Density of states near the Fermi level of MnRuP2 (P2_1/m) as a function of biaxial strain in the (100) plane

The question addressed here is at which biaxial strain in the (100) plane the density of states near the Fermi level of MnRuP2 (P2_1/m) comes to 0.48 states/eV per atom within 0.01 states/eV per atom. Calculations with PBEsol in VASP provide the answer. Calculations are available only at the settings -4.5, -3, -1.5 and 0 %.

At 0 %, the initial run gives 0.57 states/eV per atom. The value from the first run, made at the end of the available range, is too high. The search accordingly moves to the settings that remain on one side, beginning with −1.5 %, which gives 0.48 states/eV per atom. The result therefore matches the target of 0.48 states/eV per atom within the tolerance, and no further runs are needed.